# Search among crystals that contain lithium for a given elastic constant C12

Which of 11 crystals that contain lithium has an elastic constant C12 within 3.00 GPa of 143.69 GPa? Candidates are calculated one by one with PET-OMAD-S in UPET 0.3.1. The following values of the formation energy come from earlier calculations on the candidates.

```json
[
  {"candidate": "KLiTe", "structure": "P4/nmm", "formation energy (eV/atom)": -1.0755},
  {"candidate": "KLiZnTe2", "structure": "I-4m2", "formation energy (eV/atom)": -0.8307},
  {"candidate": "Li2InPb", "structure": "P4/mmm", "formation energy (eV/atom)": -0.2970},
  {"candidate": "LiTa2Mo", "structure": "Heusler", "formation energy (eV/atom)": 0.1844},
  {"candidate": "LiIn2Ru", "structure": "Heusler", "formation energy (eV/atom)": -0.1687},
  {"candidate": "LiBe2GeSn", "structure": "P4/nmm", "formation energy (eV/atom)": 0.0556},
  {"candidate": "Li2AgBi", "structure": "Heusler", "formation energy (eV/atom)": -0.3489},
  {"candidate": "Li2HgSn", "structure": "F-43m", "formation energy (eV/atom)": -0.3883},
  {"candidate": "LiAuSe", "structure": "P4/mmm", "formation energy (eV/atom)": -0.3146},
  {"candidate": "LiZnN", "structure": "half-Heusler", "formation energy (eV/atom)": -0.3573},
  {"candidate": "LiCd2Ge", "structure": "F-43m", "formation energy (eV/atom)": -0.0606}
]
```

The choice is guided by earlier results for crystals that contain lithium: a higher elastic constant C12 is mostly found where the formation energy is higher. The first calculation, for Li2HgSn, yields an elastic constant C12 of 41.82 GPa. The value falls short of the target, so the search moves to a higher formation energy. LiTa2Mo, at 0.1844 eV/atom, gives 142.43 GPa. This crystal meets the target, which ends the search.